Calculations with WC in SIESTA were used to find the biaxial strain in the (001) plane at which Co3SnC (Pm-3m) attains a net spin moment per atom of 0.332 μB, within 0.004 μB. Results can be obtained at -2.4, -1.2, 0, +1.2 and +2.4 %, and at no other settings.

At 0 %, the first calculation yielded 0.306 μB. As the value was too low and the direction of change was not yet known, a second run was made at -1.2 %. It gave 0.277 μB. A straight line through the last two runs reaches the target at about +1.1 %. The nearest available setting, +1.2 %, gave 0.324 μB. Continuing in the same direction, a run was made at +2.4 %, which yielded 0.334 μB. This result is within the tolerance, so the search was concluded. Interpolation between the runs places exactly 0.332 μB at about +2.16 %.

The runs described above are listed in the following table in the order in which they were performed.

```
strain (%)  net moment per atom (μB)
0                              0.306
-1.2                           0.277
1.2                            0.324
2.4                            0.334
```